Work function across a set of films with (100) faces

Using PBEsol in CP2K, the work function of 12 films with (100) faces is calculated one candidate at a time until one lies within 0.05 eV of 4.68 eV. The following table gives each candidate with its mean nearest-neighbour distance, taken from earlier calculations.

| candidate | crystal structure | film | mean nearest-neighbour distance (Å) |
|---|---|---|---|
| Al3In(100) | I4/mmm | 8.4 Å | 2.957 |
| Ru2SiGe(100) | Pmn2_1 | 8.9 Å | 2.407 |
| Sn3Pb2Sb5(100) | – | 15 Å, Pb at the surface | 3.062 |
| HfNiGe2(100) | Pmn2_1 | 5.8 Å | 2.527 |
| LaNi2Ge2(100) | I4/mmm | 6.2 Å | 2.479 |
| Co2NiSi6(100) | Immm | 5.6 Å | 2.296 |
| Pd2SiGe(100) | Pmn2_1 | 5.2 Å | 2.425 |
| CaPd2SbAs(100) | – | 9 Å, Sb at the surface | 2.624 |
| Al5Ag(100) | C2/m | 21.2 Å | 2.828 |
| MoSi2(100) | – | 8 Å, Mo at the surface | 2.550 |
| La2InNi2(100) | P4/mbm | 3.8 Å | 2.537 |
| CoPdO2(100) | R-3m | 9.6 Å | 1.896 |

The choice is guided by earlier results for films with (100) faces, in which a larger mean nearest-neighbour distance mostly coincides with a smaller work function.

We start with HfNiGe2(100), which gives 4.25 eV.

Below the target, the search moves to a smaller mean nearest-neighbour distance and takes Co2NiSi6(100) (2.296 Å). This gives 4.97 eV.

Joining the last two results by a straight line gives about 2.389 Å as the mean nearest-neighbour distance for the target. Ru2SiGe(100), with 2.407 Å, is nearest among those left and gives 4.69 eV.

This crystal satisfies the tolerance and is the one looked for, and the search concludes after three runs.